**Searching crystals that contain scandium for a chosen volume per atom**

Target: a volume per atom of 16.0 Å³, within 0.3 Å³. The candidates are 9 crystals that contain scandium. We run LDA calculations in ABINIT 10.8.3, one crystal after another.

We list the mean atomic mass of each candidate, which is already known.

```
candidate          mean atomic mass (u)
YScInN3 (P3m1)                    48.45
Sc6InSnC2 (Fm-3m)                 52.73
ScAl2Ga3N6 (P31m)                 32.68
YScAlN3 (P3m1)                    33.81
ScPd (CsCl type)                  75.69
YSc2N3 (P-3m1)                    36.81
Sc3PbB (Pm-3m)                    70.58
ScCu (CsCl type)                  54.25
ScInO3 (R3c)                      41.55
```

We pick candidates using earlier results for crystals that contain scandium. In that group, mean atomic masses and volumes per atom mostly rise together.

The search begins with Sc3PbB, which gives 19.2 Å³.

This is too high. So we pick a crystal with a lower mean atomic mass: ScCu, at 54.25 u. It gives 15.8 Å³.

This crystal matches the target within the tolerance. The search is done.